**Adjusting the thickness of a film with (0001) faces until SiO2 (P3_221) has the required minimum direct gap**

Goal: find the thickness of a film with (0001) faces at which SiO2 (P3_221) has a minimum direct gap of 3.55 eV (±0.01 eV). All runs used PBE in GPAW. Runs are only available at 5.5, 7.4, 9.2 and 11 Å.

I started at 7.4 Å and got 3.59 eV. That is too high, and one run doesn't tell which way to go, so I tried 11 Å: 3.74 eV. The step went the wrong way. At 5.5 Å, on the other side, I get 3.55 eV. This is within the tolerance, and the search is done.